Which biaxial strain in the (0001) plane puts the density of states near the Fermi level of Y (hcp) at 1.857 states/eV per atom, within 0.004 states/eV per atom? Calculations with r2SCAN in VASP settle it. Runs are only available at -2, -1, 0, +1 and +2 %.

A first run at 0 % gives 1.874 states/eV per atom.

Too high. With one point the direction is unclear, so a second run at -1 % gives 1.901 states/eV per atom.

A straight line through the last two runs reaches the target at about +0.6 %. The nearest available setting is +1 %, which gives 1.855 states/eV per atom.

That is close enough, so the search stops after three runs.